Which share of S replaced by Se gives PtS (P4_2/m) a volume per atom of 17.80 Å³, within 0.10 Å³? To find out, we calculate the volume per atom with PET-OMat-S in UPET at several settings. We can carry out runs at 0, 12.5, 50, 75 and 100 % and at no other settings.

The first run, at 100 %, gives 20.32 Å³. Starting at an end of the range gave a value that was too high. That leaves a single direction to search in, and the next choice is 75 %. It yields 19.57 Å³. Drawing a straight line through the last two results, we expect the target at roughly 16 %. We run at 12.5 %, the closest available setting, and obtain 17.85 Å³. This result lies within the tolerance, which completes the search.

The following table summarizes each run described so far, keeping the order in which they were made.

```
share replaced (%)  volume per atom (Å³)
100                                20.32
75                                 19.57
12.5                               17.85
```